Calculations with PBEsol in Quantum ESPRESSO were run on one candidate at a time to find which of 13 films that contain indium had an ionisation energy of 5.537 eV, within 0.050 eV.

Earlier calculations had already given band gap for every candidate. These values are listed below.

| candidate | crystal structure | film | band gap (eV) |
|---|---|---|---|
| Al2Ga2InAs5(100) | I-4m2 | 4.1 Å | 1.3 |
| InBAsN(11-20) | R3m | 6.9 Å | 0.3 |
| Sc2InN3(100) | C2/m | 20.4 Å | 0.7 |
| Al2GaInN4(11-20) | P3m1 | 6.5 Å | 1.4 |
| In5As2P3(100) | I-4m2 | 8.4 Å | 1.0 |
| InHO2(100) | Pmn2_1 | 4.9 Å | 1.6 |
| Al3In2P5(11-20) | R3m | 6.0 Å | 0.5 |
| AlInAg2Se4(100) | I-4 | 9.0 Å | 0.6 |
| Cs2InAgF6(110) | Fm-3m | 9.6 Å | 2.1 |
| Al2In3As5(100) | Imm2 | 8.4 Å | 1.1 |
| In5SbAs4(100) | I-4m2 | 4.4 Å | 1.1 |
| GaIn3N4(11-20) | R3m | 8.6 Å | 0.5 |
| Ga2InN3(10-10) | – | 8 Å, In at the surface | 0.3 |

Candidates were picked using a trend seen in earlier results for films that contain indium, where those with a larger band gap mostly showed a higher ionisation energy. The search began with InHO2(100), whose ionisation energy came out as 6.124 eV. The value was too high. The search moved to a smaller band gap with In5As2P3(100) (1.0 eV), which gave 5.064 eV. A straight line through the last two results put the target at a band gap of about 1.3 eV. Of the remaining candidates, Al2Ga2InAs5(100) came nearest, with 1.3 eV, and it gave 5.184 eV. Since the last result fell short of the target, Al2GaInN4(11-20) was tried next, as its band gap of 1.4 eV was larger. It gave 5.567 eV. The tolerance was met with this crystal, and the search ended.